The task is to find, among 11 crystals that contain molybdenum, one with a maximum zone-centre phonon frequency without LO shift of 843.6 cm⁻¹ within 30.0 cm⁻¹. The maximum zone-centre phonon frequency without LO shift is calculated with SevenNet-l3i5 in SevenNet 0.13.0, candidate by candidate. Known mean nearest-neighbour distance of the candidates, from earlier calculations:

| candidate | structure | mean nearest-neighbour distance (Å) |
|---|---|---|
| MoSi2C3 | P3m1 | 1.9166 |
| CoRu3Mo2 | Cm | 2.6053 |
| TiAl2Mo | Amm2 | 2.7481 |
| NbW2Mo2 | Cm | 2.7046 |
| WMoO6 | Cmm2 | 1.8219 |
| Ti3Al2Mo3C4 | P-3m1 | 2.2354 |
| NbCo3Ru3Mo | Pm | 2.5671 |
| Ni3Pt2MoSi6 | P4mm | 2.4030 |
| Ta3Mo2 | Fmmm | 2.7519 |
| HfVMo2 | P2/m | 2.6746 |
| Mo4P2C | P-62m | 2.2259 |

For crystals that contain molybdenum, earlier results link a larger mean nearest-neighbour distance mostly to a lower maximum zone-centre phonon frequency without LO shift. The next candidate is chosen accordingly. The first candidate is Ni3Pt2MoSi6, with a maximum zone-centre phonon frequency without LO shift of 445.2 cm⁻¹. Too low. We move to a smaller mean nearest-neighbour distance and take MoSi2C3 (1.9166 Å), which gives 858.5 cm⁻¹. With the target, 843.6 cm⁻¹, met, this is the crystal sought. The search ends after two runs.